The task in this entry is to find, among 12 crystals that contain oxygen, one whose mean nearest-neighbour distance is 2.395 Å within 0.020 Å. Each candidate is calculated separately with MACE-MPA-0 in MACE.

Known beforehand is the mean atomic mass of each candidate. It is listed here.

| candidate | structure | mean atomic mass (u) |
|---|---|---|
| ZrSiO4 | I-4m2 | 31 |
| Ba4ZnCu2HgO8 | I4/mmm | 67 |
| CdHClO | P6_3mc | 41 |
| BaSrHfPbO6 | Pmmm | 71 |
| Cd2TeO | P3m1 | 92 |
| Zn2SO | P4/mmm | 45 |
| La2YSc3O9 | P4/mmm | 43 |
| K3TaSb2O9 | Cmmm | 46 |
| Na2Ga2SiGe3O12 | P1 | 31 |
| NbAlPb2O6 | Amm2 | 63 |
| Ca2CuAsO4 | P4/mmm | 35 |
| LaY3O6 | P3m1 | 50 |

I choose candidates with the help of earlier results for crystals that contain oxygen: in these, the mean atomic mass and the mean nearest-neighbour distance mostly rise together, so a higher mean atomic mass points to a larger mean nearest-neighbour distance.

I start with BaSrHfPbO6 and obtain 2.265 Å. That is too low, so I turn to a crystal with a higher mean atomic mass: Cd2TeO, whose mean atomic mass is 92 u. It gives 2.393 Å. This crystal fits 2.395 Å, and it ends the search after two runs.